For ScB2 (P6/mmm), I searched for the pressure that brings the mean nearest-neighbour distance to 1.9909 Å ± 0.0030 Å. All runs used PET-OMAD-S in UPET. Only the settings 0, 5, 10, 15 and 20 GPa are open to me for calculations.

I began with a run at 0 GPa, which gave 2.0393 Å. The value so far is too high. Since pressure usually brings the atoms closer together, I moved to 10 GPa, which gave 2.0049 Å. The linear estimate from the two latest runs is 14.1 GPa. Taking the nearest setting, 15 GPa, I obtained 1.9904 Å. The result lies within the tolerance of the target, so no further runs are needed.